Which of 8 crystals of space group P4/mmm has a density of 4.04 g/cm³, within 0.20 g/cm³? The density is calculated for one candidate at a time with PBEsol in VASP 6.6.1.

The mean atomic mass of each candidate is already known and is listed below.

| candidate | mean atomic mass (u) |
|---|---|
| Ba | 137 |
| La2In8Rh | 118 |
| Na3Cl | 26 |
| YBeCl5 | 39 |
| MgSi | 26 |
| Si3Br | 41 |
| TiPd | 77 |
| TiB | 29 |

In earlier results for crystals of space group P4/mmm, those with a higher mean atomic mass mostly also had a higher density. This trend is used to decide which candidate to try next. Candidate 1 is MgSi, giving 2.57 g/cm³. Since the value is too low, the next crystal should have a higher mean atomic mass. The choice is YBeCl5, at 39 u, and it yields 3.52 g/cm³. Joining the last two results by a straight line gives a mean atomic mass of roughly 46 u for the target. The nearest candidate left is Si3Br (41 u), and it gives 3.94 g/cm³. This crystal is the one that was looked for, so the search ends here.